The biaxial strain in the (010) plane is varied until the mean nearest-neighbour distance of Zn2Cd4Te5Se (Pmm2) comes to 2.702 Å, within 0.001 Å. The runs use PBEsol in VASP 6.6.1. The search is limited to the settings 0, +0.8, +1.6 and +2.4 %, since runs are possible there and nowhere else.

A first run at 0 % gives 2.687 Å. So far the result is too low. It is known that stretching a crystal usually moves its atoms apart. This points to +1.6 % as the next setting, which gives 2.702 Å. That lies within the tolerance around the target of 2.702 Å. The search stops here.